This section searches for the share of Zn replaced by Mg at which ZnO (rock salt) has a volume per atom of 9.659 Å³, within 0.010 Å³. The runs use PET-MAD-S 1.6 in UPET 0.3.1. The data set covers 0, 12.5, 62.5, 75 and 100 % and no intermediate settings.

The first run, at 0 %, gives 9.686 Å³. Starting from an end of the range produced a value that was too high, so all remaining candidates lie on one side. Next in line is 62.5 %, with a result of 9.466 Å³.

The last two runs, joined by a straight line, point to about 8 %. The nearest setting available is 12.5 %, and it gives 9.657 Å³. That result is close enough to 9.659 Å³, and the search stops after three runs.